## Matching a given lattice parameter a among crystals of space group P4/mmm that contain sulfur

This section searches 11 crystals of space group P4/mmm that contain sulfur for one whose lattice parameter a is 4.3679 Å, within 0.0200 Å. Each candidate is calculated separately with r2SCAN in GPAW 26.7.0.

The mean atomic mass of each candidate is already known and is listed below.

```
candidate     mean atomic mass (u)
Pb4TeSe2S                      143
TiPbSO2                         64
Sn2Pb2TeSe2S                   121
CdZnS2                          60
SnPb3S4                        109
SnPbTeS                        121
Ga2TeS                          75
Sn2SeS                          87
Ge2SnS3                         60
MgPbS2                          74
Na2Mg3P2S                       27
```

For crystals of space group P4/mmm that contain sulfur, a higher mean atomic mass has in earlier results usually been accompanied by a larger lattice parameter a. The next candidate was selected accordingly. Starting with TiPbSO2, the calculated value is 3.9464 Å. The value falls short of the target. The next candidate therefore has a higher mean atomic mass: Sn2Pb2TeSe2S, at 121 u, which gives 4.3512 Å. Its value lies within the tolerance, and it is thus the crystal sought.